**Crystal selection by shear modulus among crystals that contain nitrogen**

Objective: identify which of 11 crystals that contain nitrogen has a shear modulus of 71.3 GPa, within 4.0 GPa. The shear modulus is calculated for one candidate at a time with PET-MAD-S 1.6 in UPET 0.3.1.

Table: formation energy of each candidate, taken from earlier calculations.

| candidate | formation energy (eV/atom) |
|---|---|
| Ta3Nb3CN2 (P3) | -0.9382 |
| Zr2SnN4 (Imma) | -1.1425 |
| MgSn3C4N8 (R-3m) | -0.0337 |
| Sc2AlN3 (P-3m1) | -1.9272 |
| ZrHfRu2N4 (P2/m) | -0.9096 |
| NbMoN2 (P-31m) | -0.8576 |
| Hf2WMoN4 (P-6m2) | -1.0255 |
| La2VMoN4 (P-6m2) | -0.9626 |
| Ga2PN (P-4m2) | -0.3912 |
| HfMoN2 (P-3m1) | -0.9954 |
| ZrCuN2 (P3m1) | -0.7742 |

Among crystals that contain nitrogen, a higher formation energy has mostly gone with a lower shear modulus in earlier results. The next candidate is chosen on this basis.

Starting with MgSn3C4N8, the calculation yields a shear modulus of 23.2 GPa. Below target. Selecting a lower formation energy: ZrCuN2, formation energy -0.7742 eV/atom, result 70.2 GPa. This crystal is the one sought, and the search ends.